This search covers 13 films with (001) faces that contain arsenic. The target is a surface energy of 0.57 J/m², within 0.03 J/m². MACE-MPA-0 calculations in MACE 0.3.16 are run for one candidate at a time. For each candidate, the mean nearest-neighbour distance is already available from earlier calculations. These values are collected in the following table.

| candidate | crystal structure | film | mean nearest-neighbour distance (Å) |
|---|---|---|---|
| NaMgAs(001) | P4/nmm | 14.4 Å | 2.8564 |
| Cu2As(001) | P4/nmm | 11.9 Å | 2.5553 |
| LaAs(001) | rock salt | 6.1 Å | 2.9746 |
| CoAs(001) | Pnma | 8.8 Å | 2.3231 |
| RhAs2(001) | P2_1/c | 5.6 Å | 2.4275 |
| FeAsS(001) | P2_1/c | 7.9 Å | 2.2140 |
| InAs(001) | Pa-3 | 11.3 Å | 2.6431 |
| PdAs2(001) | Pa-3 | 9.0 Å | 2.4567 |
| BaNi2As2(001) | C2/m | 11.7 Å | 2.5105 |
| Ca3AsN(001) | Pnma | 10.0 Å | 2.4779 |
| Li2MnCoAs2(001) | P-4m2 | 12.4 Å | 2.5204 |
| SnAs(001) | rock salt | 17.1 Å | 2.8184 |
| YAs(001) | rock salt | 17.5 Å | 2.8816 |

Earlier results for films with (001) faces that contain arsenic show that those with a larger mean nearest-neighbour distance mostly have a lower surface energy. This trend guides the choice of candidates. The search begins with RhAs2(001), which gives a surface energy of 0.89 J/m². This is too high. A crystal with a larger mean nearest-neighbour distance is next: InAs(001), with 2.6431 Å. It gives 0.39 J/m². From a linear estimate through the last two points, the target lies at a mean nearest-neighbour distance of about 2.5655 Å. Cu2As(001), at 2.5553 Å, comes closest and returns 0.45 J/m². Too low, so we move to a smaller mean nearest-neighbour distance. The candidate is PdAs2(001), at 2.4567 Å. The calculation yields 0.67 J/m². A straight line through the last two results puts the target at a mean nearest-neighbour distance of about 2.5015 Å. Of the crystals left, BaNi2As2(001) comes nearest with 2.5105 Å, and it gives 0.59 J/m². This crystal fulfils the target of 0.57 J/m². The search is complete.